# Finding the strain along [100] under uniaxial stress that gives Al7Ni (Cmmm) a chosen mean nearest-neighbour distance

The question is: what strain along [100] under uniaxial stress brings the mean nearest-neighbour distance of Al7Ni (Cmmm) to 2.6549 Å, to within 0.0007 Å? The calculations use EAM in LAMMPS 22 Jul 2025. For this question, the set of allowed settings is fixed: -3, -2, -1 and 0 %.

The first setting tried is 0 %, which gives 2.6579 Å.

The next run uses −1 % and gives 2.6545 Å. This choice follows from two facts: the value so far is too high, and stretching a crystal usually moves its atoms apart.

This lies within the tolerance around the target, and the search is complete after two runs.